**Controlling the density of ScHf2Nb (Pmm2) through the biaxial strain in the (001) plane**

To locate the biaxial strain in the (001) plane giving a density of 9.98 g/cm³ (within 0.02 g/cm³) for ScHf2Nb (Pmm2), a series of PBEsol calculations was run in ABINIT 10.8.3. The grid of settings comprised -3, -2, -1 and 0 % only.

A first calculation was made at 0 % and gave 9.89 g/cm³. The run so far had given a value that was too low. The next setting, -2 %, was taken on the side indicated because stretching a crystal usually lowers its density. It yielded 10.10 g/cm³.

A linear estimate from the last two runs placed the target near -0.9 %, so the next run was made at -1 %, the closest available setting. It gave 9.99 g/cm³. This was within the tolerance, and the search ended.